At what pressure does Zr2Ti3N5 (C2/m) reach a lattice parameter a of 10.345 Å, to within 0.004 Å? To find out, we run MACE-MPA-0 calculations in MACE at several settings. The set of settings that can be run is fixed to 0, 1.5, 3 and 4.5 GPa.

Running at 0 GPa first, we obtain 10.353 Å.

So far the value is too high, and pressure usually shortens the lattice parameters. That points to 1.5 GPa as the next setting, and it gives 10.333 Å.

Neither 0 GPa nor 1.5 GPa gives a result within the tolerance, although the target 10.345 Å lies between them and no setting sits in between. We report 0 GPa as the closest, with 10.353 Å. Drawing a straight line between the two results suggests the target would be reached near 0.6 GPa.